Calculations with PET-OMat-S in UPET determine at which pressure the lattice parameter c of Ti7NiSi8 (Cm) reaches 6.35 Å within 0.02 Å. The accessible settings are limited to 0, 4, 8, 12 and 16 GPa.

The first run, at 12 GPa, gives 6.29 Å.

As pressure usually shortens the lattice parameters and the result so far is too low, the search moves to 8 GPa, giving 6.36 Å.

This lies within tolerance, so the search stops after two runs.

Interpolation between the runs places exactly 6.35 Å at about 8.57 GPa.